**The biaxial strain in the (0001) plane at which ZnSnO3 (R3c) reaches a target band gap**

At which biaxial strain in the (0001) plane does the band gap of ZnSnO3 (R3c) come to 1.169 eV, within 0.005 eV? We determine this with PW91 in GPAW. We use crystal structures that were relaxed beforehand with PBE. Only the settings -3.6, -2.4, -1.2 and 0 % are open to calculation.

We start at 0 % and obtain 1.082 eV. A first result below the target at the outermost setting leaves only one direction open. The search therefore turns to -1.2 % and finds 1.134 eV. A straight line through the last two runs reaches the target at about -2.0 %. The nearest available setting is -2.4 %, and it gives 1.167 eV. The result of 1.167 eV at -2.4 % satisfies the target, and we end the search after three runs.